## Dependence of the density of TaSiGe (P3_212) on the biaxial strain in the (11-20) plane

The aim is to find the biaxial strain in the (11-20) plane at which the density of TaSiGe (P3_212) reaches 10.09 g/cm³, within 0.02 g/cm³. Calculations with MACE-MPA-0 in MACE 0.3.16 are used to answer this. Calculations are available only at the settings -1, 0, +1 and +2 %.

The search begins at 0 %, where the result is 10.24 g/cm³. At this stage the value was too high. It is known that stretching a crystal usually lowers its density. The search therefore turned to +2 %, and the result was 9.95 g/cm³. A linear estimate from the last two results places the target near +1.0 %. The closest setting that can be used is +1 %, and it yields 10.09 g/cm³. Since this value is within the tolerance of the target value, no further runs are needed.